The aim is to find the pressure at which the volume per atom of Au2S (Pn-3m) reaches 25.008 Å³, within 0.060 Å³. This is determined by calculations with PBE in GPAW. The set of admissible settings is restricted to 0, 1, 2 and 4 GPa.

The search begins at 4 GPa, where the result is 24.392 Å³.

The present value is too low. As pressure lowers the volume per atom, the appropriate next setting is 2 GPa. The calculation at this setting gives 24.990 Å³.

As this lies within the tolerance, the search terminates here.